Aim: find the biaxial strain in the (001) plane at which AlP (zinc blende) has a mean nearest-neighbour distance of 2.407 Å, within 0.002 Å. Calculations with PBE in SIESTA. Runs can be set up at -2, -1, 0, +1 and +2 %. Intermediate settings are not possible.

The first calculation, at 0 %, yields 2.396 Å. Value too low at this point. Because stretching a crystal usually moves its atoms apart, the correction points toward +2 %. Run at +2 %: 2.413 Å. A linear estimate gives about +1.3 %. Run at +1 %, nearest possible: 2.404 Å. The target 2.407 Å falls between the results of the neighbouring settings +1 % and +2 %. Neither is within tolerance. Best available: +1 %, 2.404 Å. By linear interpolation the target would be reached near +1.3 %.